The aim is to find, among 9 crystals that contain cobalt, a crystal with a density of 11.123 g/cm³, allowing 0.200 g/cm³. Calculations with LDA in Quantum ESPRESSO 7.5 are done for one candidate after another. We start from the mean atomic mass of the candidates, which is known and listed here.

```
candidate,structure,mean atomic mass (u)
Al2CoRu,P2_1,53
CaZrCo5Ni5,Cmm2,60
TaAlCoIr,P4mm,115
TiTaCo6,P4/mmm,73
VCo2Si,Heusler,49
CoNiSi4,R-3m,38
Fe4CoNiPd2,R3m,69
TiVCo2Si2,P2_1/m,45
Co2B,I4/mcm,43
```

For crystals that contain cobalt, earlier results indicate that the density is mostly higher where the mean atomic mass is higher. This relation helps in choosing which candidate to try.

We begin with Fe4CoNiPd2, for which the calculation gives 9.707 g/cm³. Since the value is too low, we move to a crystal with a higher mean atomic mass, namely TiTaCo6 at 73 u. Its result is 11.084 g/cm³. That crystal meets the target within the tolerance, so the search concludes here, having taken two runs.